Looking for the pressure that gives Ni3Pt (Cu3Au type) a change in volume per atom of -2.7 % (within 0.1 %). Using PBE in the unnamed plane-wave code. Settings are limited to 2, 4, 6 and 8 GPa. Other values cannot be run.

Run 1, at 8 GPa, gives -3.5 %.

The first run used the setting at one end of the range. Its value was too low. Only settings on one side are left, so 4 GPa is next. It gives -1.8 %.

From a straight line through the last two results: about 6.1 GPa. Nearest setting, 6 GPa, gives -2.7 %.

This is within the tolerance of the target. The search ends.